This entry documents a search for the biaxial strain in the (110) plane at which CdSe (zinc blende) attains a mean nearest-neighbour distance of 2.6530 Å (tolerance 0.0020 Å), using PET-OMat-S in UPET 0.3.1. The search is restricted to the computed settings, namely -3, -2, -1 and 0 %.

At −1 %, the initial calculation yields 2.6751 Å.

As stretching a crystal usually moves its atoms apart, and the value obtained so far was too high, the search continued with −3 %. The result was 2.6520 Å. This value lies within the tolerance of the target, and the search stops after two runs.